The goal is to find which of 10 crystals of two elements has a band gap of 3.93 eV, within 0.30 eV. The band gap is calculated with TASK in VASP, one candidate at a time. The crystal structures had been relaxed with HSE06+D3 before these calculations.

The mean atomic mass does not need to be calculated. The table lists it for every candidate.

| candidate | mean atomic mass (u) |
|---|---|
| Al2Se5 (C2/m) | 64.12 |
| Se2C (P4_2/mnm) | 56.65 |
| PbF4 (C2/c) | 56.64 |
| CS2 (P4_2/mnm) | 25.38 |
| CO2 (P4_2/mnm) | 14.67 |
| CO2 (Cmce) | 14.67 |
| BiSe2 (C2/m) | 122.31 |
| CS2 (rutile) | 25.38 |
| CO2 (rutile) | 14.67 |
| N2O (Pnma) | 14.67 |

Among crystals of two elements, a higher mean atomic mass mostly goes with a smaller band gap. This is known from earlier results. It helps us choose the next candidate.

The search begins with N2O. Its band gap is 7.26 eV.

The value lies above the target. A crystal with a higher mean atomic mass is therefore next. This is PbF4, at 56.64 u. The result is 2.04 eV.

This is too low. The next choice is CS2 (P4_2/mnm), which has a lower mean atomic mass of 25.38 u. Its result is 3.95 eV.

The target of 3.93 eV is met within the tolerance. The search over crystals took three runs.